Searching among crystals that contain nickel for a crystal with a target density

Target: a density of 5.262 g/cm³, within 0.200 g/cm³, among 12 crystals that contain nickel. Method: PBEsol in the unnamed code, one candidate per run.

The mean atomic mass of each candidate is already known and is listed below.

```
candidate	structure	mean atomic mass (u)
Co2Ni2Pd	R-3m	68
LaNi2Ge2	I4/mmm	80
NiSi2	I4/mcm	38
CaZn5CdNi5	P3m1	64
TaCo4Ni3Si4	Pm	59
Ni2PtSi3	P-4m2	66
Al2Ni	P-62m	38
NiRu3Si8	Pm-3m	49
MgNiO2	R-3m	29
MgNi3C	Pm-3m	42
FeNi6Pt	Pmm2	75
LaNiBP	P4/nmm	60
```

The choice of candidates is guided by a trend seen in earlier results for crystals that contain nickel: where the mean atomic mass is higher, the density is mostly higher as well.

Candidate 1 is FeNi6Pt, giving 11.210 g/cm³.

The result lies above the target, which points to a lower mean atomic mass. The next candidate is MgNiO2, with 29 u, and it gives 5.248 g/cm³.

The result matches the target of 5.262 g/cm³ within the tolerance, and this crystal is the one sought. The search ends after two runs.